For Ba2SrCaTi4O12 (I4/mmm), we looked for the biaxial strain in the (110) plane at which the mean nearest-neighbour distance was 2.103 Å, give or take 0.002 Å. We ran PBEsol in VASP 6.6.1 at one setting after another. We could only run calculations at -3, -2, -1 and 0 %, so we limited the search to these settings.

As a starting point we chose 0 %. The result was 2.120 Å.
At this point the value was too high. We knew that stretching a crystal usually moves its atoms apart, so we chose −1 % as the next setting, on the side that this pointed to. It gave 2.103 Å.
Since this was close enough to the target of 2.103 Å, no further runs were needed.